### Finding the strain along [001] under uniaxial stress that gives TaNO (P2_1/c) a set band gap

At which strain along [001] under uniaxial stress does TaNO (P2_1/c) reach a band gap of 3.779 eV, within 0.010 eV? PBE0@PBE calculations in GPAW 26.7.0 answer this. Structures: relaxed with PBE before these calculations. Runs can be made at -3.6, -2.4, -1.2 and 0 % only.

Start at 0 %, which gives 3.970 eV. Since the first run, at an end setting, already gave a value that is too high, only one side is left. Next: -1.2 %, giving 3.930 eV. Still short of the target, so the next run goes further, to -3.6 %, and gives 3.777 eV. This is within the tolerance of the target, so the search ends.

The table below gathers these runs in sequence.

```json
[
  {"strain (%)": 0, "band gap (eV)": 3.970},
  {"strain (%)": -1.2, "band gap (eV)": 3.930},
  {"strain (%)": -3.6, "band gap (eV)": 3.777}
]
```